Calculations with LDA in VASP 6.6.1 were made one candidate at a time to find which of 8 boron-doped crystals that contain oxygen had a change in volume per atom of 0.82 %, with a tolerance of 0.20 %.

Previous calculations supplied the distance to the site's neighbours of all candidates, which are set out in the following table.

\begin{tabular}{lrrr}
\hline
candidate & crystal structure & defect & mean distance to neighbours (Å) \\
\hline
SnSiO4 & Pc & B-doped, cell of 24 atoms & 1.47 \\
Si3GeO8 & C2/m & B-doped, cell of 36 atoms & 1.91 \\
Si3SnO8 & Cmmm & B-doped, cell of 24 atoms & 1.96 \\
SiO2 & rutile & B-doped, cell of 24 atoms & 1.90 \\
SiGeO4 & I4\_1md & B-doped, cell of 36 atoms & 1.93 \\
La2Si3O9 & P6\_3/m & B-doped, cell of 28 atoms & 1.46 \\
Fe2SiO4 & spinel & B-doped, cell of 28 atoms & 1.49 \\
GeO2 & P4\_2/mnm & B-doped, cell of 24 atoms & 1.96 \\
\hline
\end{tabular}

Among boron-doped crystals that contain oxygen, a larger distance to the site's neighbours had mostly gone with a larger change in volume per atom in earlier results. The choice of candidates followed this trend. The first crystal calculated was B-doped Si3SnO8. Its change in volume per atom came out at 1.63 %. Too high a value led to B-doped SiO2, whose distance to the site's neighbours of 1.90 Å was smaller. The calculation gave 0.82 %. After two runs, B-doped SiO2 was found to meet the target, with 0.82 %.